The maximum atomic spin moment of CaMn2Sb2 (P-3m1) depends on the biaxial strain in the (0001) plane. We look for the setting that gives 3.76 μB, within 0.01 μB. Each run uses LDA in CP2K. Before these calculations we relax all structures with PBEsol. Our data set gives results at 0, +1, +2 and +3 % only.

Run one uses 0 % and yields 3.63 μB. With the first run placed at the extreme end of the range and its result too low, the search could only move in one direction. +1 % was therefore tried next, giving 3.69 μB. The last two runs give a linear estimate of about +2.2 %. We choose +2 %, the closest setting, and find 3.76 μB. We are within the tolerance now, and the search stops after three runs.